This brief seeks the biaxial strain in the (10-10) plane that brings the mean nearest-neighbour distance of CdS (P6_3mc) to 2.5690 Å within 0.0004 Å, using PBE in VASP 6.6.1. Calculations are restricted to -0.5, 0, +0.5 and +1 %, with no values in between.

The first run, at +0.5 %, gives 2.5703 Å. So far the value is too high. It is known that stretching a crystal usually moves its atoms apart. Accordingly, 0 % is tried next and gives 2.5682 Å. No available setting gives 2.5690 Å within the tolerance. The neighbouring settings 0 % and +0.5 % bracket it, and 0 % is the closer, with 2.5682 Å. On a straight line between them, the target is reached at about +0.19 %.